Which of 9 crystals with the wurtzite structure has a lattice thermal conductivity at 300 K of 82.4 W/(m K), within 20.0 W/(m K)? We calculated the lattice thermal conductivity at 300 K with PET-MAD-S 1.6 in UPET 0.3.1, one candidate at a time.

The table below lists the Debye temperature of each candidate from earlier calculations.

```
candidate	elastic Debye temperature (K)
ZnS	349.7
ZnSe	272.6
AlN	939.5
SiC	1098.8
BN	1871.1
CdSe	187.0
SiGe	421.4
ZnTe	224.7
MgSe	258.3
```

Among crystals with the wurtzite structure, a higher Debye temperature mostly goes with a higher lattice thermal conductivity at 300 K, according to earlier results. This trend guided the search.

MgSe was calculated first. It gives 23.2 W/(m K). The value is too low. The next candidate, SiGe, has a higher Debye temperature of 421.4 K and gives 139.4 W/(m K). A straight line through the last two results puts the target at a Debye temperature of about 341.4 K. Of the remaining candidates, ZnS comes nearest (349.7 K). It gives 40.3 W/(m K). The search ends here with no result. The Debye temperature sought lies between 349.7 K and 421.4 K, as follows from the computed values and the search rule. None of the uncomputed candidates falls in this window. The closest result remains that of ZnS, at 40.3 W/(m K), against a target of 82.4 W/(m K).